We sought the pressure at which the elastic constant C11 of NbO (Pm-3m) reaches 617.6 GPa, within 5.0 GPa. The elastic constant C11 was calculated with PBEsol in VASP. Only 0, 1.5, 3 and 6 GPa are available as settings for the runs.

The first run, at 0 GPa, gives 577.5 GPa. The result of the first run was too low. That run used a setting at the end of the range, so only one side was left to search. With 3 GPa, the value was 605.3 GPa. The value moved toward the target but did not reach it. The next run, at 6 GPa, gives 632.5 GPa. No setting met the tolerance. The target of 617.6 GPa lies between the results for 3 GPa and 6 GPa, which are neighbouring settings, but neither result is close enough. The closest is 3 GPa, with 605.3 GPa. A straight line between the two results reaches the target at about 4.4 GPa.